For Ni2SiGe (Pmc2_1), we search for the biaxial strain in the (001) plane that gives a strain normal to the plane of -2.1 %, with a tolerance of 0.2 %. The calculations use MACE-MPA-0 in MACE. You can pick from -2.4, -1.2, +1.2 and +2.4 %, and no other settings are possible for the runs.

The first run, at -1.2 %, gives 1.2 %. We know that a crystal that is stretched in a plane usually gets thinner across it. With the current value too high, that points towards +2.4 %, and the run there gives -2.2 %. That is close enough to -2.1 %, and the search ends after two runs. For the record, interpolation between runs gives about +2.29 % for exactly -2.1 %.